Search among 13 crystals that contain copper for a mean nearest-neighbour distance of 2.596 Å within 0.020 Å, calculating one candidate at a time with PBE in VASP 6.6.1.

Mean atomic mass is known for all candidates and listed here:

```
candidate,structure,mean atomic mass (u)
CoNiCuPt,Pmmm,94.1
TiTaCu2,Pmmm,89.0
MnGaCuPt,F-43m,95.8
GaInNi2Cu2,P-6m2,71.5
Cu2SiP2Cl2,Fmm2,41.1
Co2NiCu,I4/mmm,60.0
GdGa2Cu,Cmmm,90.1
CuAgAu2Sn2,Cmcm,133.8
Cu3RhN,Pm-3m,61.5
ScCuP2,P4/nmm,42.6
Mg5Cu2O7,I4/mmm,25.8
Zn4CuRe3,Im-3m,110.5
BaCu2As2,I4/mmm,82.9
```

For crystals that contain copper, earlier results link a higher mean atomic mass mostly to a larger mean nearest-neighbour distance, which guides the next choice. Start with MnGaCuPt. Its mean nearest-neighbour distance is 2.643 Å. To bring the result down, GdGa2Cu was tried, having a lower mean atomic mass of 90.1 u. It gives 2.613 Å. This crystal lies within tolerance of the target, and the search is complete.